Here we search 14 crystals that contain phosphorus for one whose band gap comes to 0.350 eV within 0.060 eV. Calculations with PBEsol in GPAW with local orbitals are run for one candidate at a time. Before these calculations, the structures had been relaxed with another method, PBE.

To guide the search, we can use the mean atomic mass of each candidate, which is already known and given in the table.

```
candidate,structure,mean atomic mass (u)
AlGa6As5P2,Cm,63
GaInP2,R3m,62
AlGa3As2P2,Fmm2,56
Au2PbP2,Cmcm,133
Al2AsP,Cm,40
Al3In3Sb4P2,Cm,81
MnCoPI,P3m1,68
CoP2,P2_1/c,40
BaNb2P2O11,R-3m,35
LiAu2P2,I4/mmm,93
AlGa3As2P2,Pmm2,56
Ga4Sb2AsP,P1,79
Al3In3Sb4AsP,Cm,85
Sc2BeP2Se,P-6m2,40
```

Our choice was guided by earlier results for crystals that contain phosphorus, which show that those with a higher mean atomic mass mostly have a smaller band gap.

Our first choice is AlGa6As5P2, with a calculated band gap of 0.685 eV. Since we are above the target, we look for a higher mean atomic mass. For Ga4Sb2AsP it is 79 u, and the result is 0.000 eV. A straight line through the last two results puts the target at a mean atomic mass of about 71 u. Of the candidates left, MnCoPI comes nearest, with 68 u, and it gives 0.000 eV. After three runs, the search ends without a match. The results so far and the rule that guided the search indicate that the crystal we want should have a mean atomic mass between 63 u and 68 u. None of the candidates left untried falls in that range, however. The closest result came from AlGa6As5P2, at 0.685 eV.